Finding the pressure that gives ZrAg (P4/nmm) a chosen electron mean free path at 300 K

At which pressure does the electron mean free path at 300 K of ZrAg (P4/nmm) come to 9.6 nm? The tolerance is 0.1 nm. To answer this, I ran PBEsol calculations in the unnamed plane-wave code. Runs are possible only at the following settings: 0, 3, 6, 9 and 12 GPa.

A first run is made at 0 GPa. It gives 9.2 nm. The first result, taken at the outermost setting, was under the target. The search can only move one way from there, so 6 GPa followed, giving 10.0 nm. I drew a straight line through the last two results. It meets the target at about 3.0 GPa. The nearest setting is 3 GPa, which gives 9.6 nm. This value is close enough to 9.6 nm. No further runs are needed.